Finding the strain along the line at right angles to a shortest lattice vector under uniaxial stress at which GeSnS4 (single layer) reaches a target mean nearest-neighbour distance

For GeSnS4 (single layer), which strain along the line at right angles to a shortest lattice vector under uniaxial stress brings the mean nearest-neighbour distance to 2.4618 Å, within 0.0010 Å? We calculate it with PET-MAD-S 1.6+D3(BJ), using UPET 0.3.1. The settings we can actually compute are -2, -1, 0, +1 and +2 %, and no others.

The first run, at -2 %, gives 2.4370 Å. The value so far is too low. Since stretching a crystal usually moves its atoms apart, the next setting to try is 0 %, and it gives 2.4534 Å. Drawing a line through the last two points puts the target near +1.0 %. We take +1 %, the closest option, and get 2.4592 Å. Right direction, too short a step. At +2 %, further on, we get 2.4625 Å. That lands within the tolerance around the target 2.4618 Å, and we stop. For exactly 2.4618 Å, interpolation gives a setting of about +1.79 %.